At which biaxial strain in the (0001) plane does the in-plane stress of SrZrAg2Sn2 (R3m) reach −1.092 GPa, within 0.200 GPa? We answer this with a series of PBEsol calculations in ABINIT. Only the settings -1.6, -0.8, +0.8 and +1.6 % were available for the calculations, and any answer must be drawn from them.

The search opens with a run at −1.6 %, which gives −2.147 GPa.

The value so far was too low. Because more stretching needs more tensile stress, the next run used −0.8 %, which gave −1.066 GPa.

This meets the target of −1.092 GPa within the tolerance, and the search stops.

Interpolated between the calculated settings, the point giving exactly −1.092 GPa lies at about −0.819 %.